The minimum direct gap of AsF5 (I4/m) is to be brought to 3.69 eV, within 0.01 eV, by adjusting the pressure. Each setting is calculated with LDA using Quantum ESPRESSO. All crystal structures were relaxed beforehand with PBE+D3(BJ). Calculations are available only at the following settings: 0, 0.5, 1, 1.5 and 2 GPa.

At 0 GPa, the first run yields 3.60 eV. The first run was made at a setting at one end of the range, and its value was too low, so only settings on one side remain. The next run therefore uses 0.5 GPa, which gives 3.62 eV.

A linear estimate based on the last two runs gives about 2.25 GPa. Taking the nearest available setting, 2 GPa, the result is 3.69 eV. As this falls within the tolerance, the search is complete.

The complete record of these runs follows, arranged in the order in which they were performed.

```
pressure (GPa)  minimum direct gap (eV)
0                                  3.60
0.5                                3.62
2                                  3.69
```